Among 10 crystals that contain gallium, we look for one with a band gap of 2.8 eV, to within 0.1 eV. Candidates are calculated one after another with PBEsol in the unnamed code. For each candidate, the mean atomic mass is already available:

| candidate | structure | mean atomic mass (u) |
|---|---|---|
| Nb2GaC | R3m | 66.89 |
| Al4GaN5 | R3m | 24.77 |
| Ga3As2P | I-4m2 | 65.00 |
| V3Ga3As8 | P-6 | 68.67 |
| ScGaN2 | Pmmn | 35.67 |
| VGaC2 | P3m1 | 36.17 |
| Ga3In2P5 | I-4m2 | 59.37 |
| NaGa2AgTe4 | I-4 | 97.59 |
| Sc4AlGaIn4N10 | Pm | 43.79 |
| NaGa8Ag | C2/m | 68.86 |

For crystals that contain gallium, earlier results indicate that the band gap is mostly smaller where the mean atomic mass is higher. The choice of candidates follows this trend.

First candidate: Sc4AlGaIn4N10, with 1.7 eV. Too low, so a lower mean atomic mass is chosen: Al4GaN5, at 24.77 u. Result: 2.8 eV. This is the crystal that was looked for. The search took two runs.